## Setting the biaxial strain in the (001) plane to reach a chosen volume per atom in Ti3Al8Mo (Imm2)

The task is to set the biaxial strain in the (001) plane so that the volume per atom of Ti3Al8Mo (Imm2) is 15.60 Å³, give or take 0.06 Å³. We use PBEsol calculations in VASP. The runs are limited to -3, -1.5, 0, +1.5 and +3 %.

At -3 %, the first run gives 14.77 Å³. It is known that stretching a crystal usually gives it more volume. The current value is too low, so the next setting was -1.5 %. This run gave 15.07 Å³. We draw a straight line through the last two results. It meets the target at about +1.1 %. So we run at +1.5 %, the closest available setting, and get 15.64 Å³. This is within the tolerance of the target, so the search ends.